Finding the strain along [001] under uniaxial stress that gives Sc2AlN3 (I4/mmm) a set band gap

Task: find the strain along [001] under uniaxial stress at which Sc2AlN3 (I4/mmm) has a band gap of 0.38 eV ± 0.01 eV, using revPBE in VASP 6.6.1. You can run the calculation at 0, +1.5, +3 and +4.5 %, but at no other setting.

We start at 0 % and obtain 0.36 eV.

With the starting setting at one end of the range giving too low a value, all remaining candidates lie on one side. Running +3 % gives 0.42 eV.

A straight line through the last two runs reaches the target near +1.0 %. The nearest available setting is +1.5 %, which gives 0.39 eV.

The result is close enough to 0.38 eV, and the search ends here.